## Finding the pressure that gives ZnTe (zinc blende) its wanted band gap

The aim is to find the pressure at which ZnTe (zinc blende) attains a band gap of 1.46 eV, to within 0.02 eV. Calculations with LDA in GPAW 26.7.0 provide the answer. We restrict the runs to 0, 1.5, 3 and 4.5 GPa, and no intermediate settings are computed.

Starting at 0 GPa, we find 1.33 eV. Because the opening run already sits at the end of the range and falls short of the target, the search can only continue in one direction. The next run uses 1.5 GPa and yields 1.46 eV. The search ends at 1.5 GPa, where 1.46 eV meets the target after two runs.